Dependence of the volume per atom of ZrSnSeS3 (P3m1) on the strain along [1-100] under uniaxial stress and search for a target value

Calculations with PBE+D3(BJ), performed in VASP 6.6.1, are used to find the strain along [1-100] under uniaxial stress that brings the volume per atom of ZrSnSeS3 (P3m1) to 22.722 Å³ within 0.020 Å³. Only the settings -1.5, -0.75, 0, +0.75 and +1.5 % could be sampled in the runs.

Starting at +1.5 %, the calculation yields 22.909 Å³. Because stretching a crystal usually gives it more volume, and the current value is too high, the search was moved to +0.75 %. There, 22.818 Å³ was obtained. A linear estimate from the last two runs places the target at about −0.04 %. The calculation is therefore performed at 0 %, the closest available setting, and yields 22.726 Å³. This is within the tolerance of the target, 22.722 Å³, and the search was ended after three runs.